At what share of Sr replaced by Ca does Sr3V2O7 (I4/mmm) reach a lattice parameter a of 3.7411 Å, within 0.0040 Å? I addressed this with a series of r2SCAN calculations in the unnamed code. Calculations can be carried out only at the following settings: 0, 33.3, 50, 83.3 and 100 %.

I began at 83.3 % and obtained 3.7533 Å. With the result above the target and no direction yet known, I tried 33.3 % next, which gave 3.7889 Å. The change was in the wrong direction. Switching to 100 %, on the other side, gave 3.7426 Å. This lies within the tolerance around the target of 3.7411 Å, so I ended the search after three runs.

The complete sequence of runs described above is listed in the following table.

```
share replaced (%)   a (Å)
83.3                3.7533
33.3                3.7889
100                 3.7426
```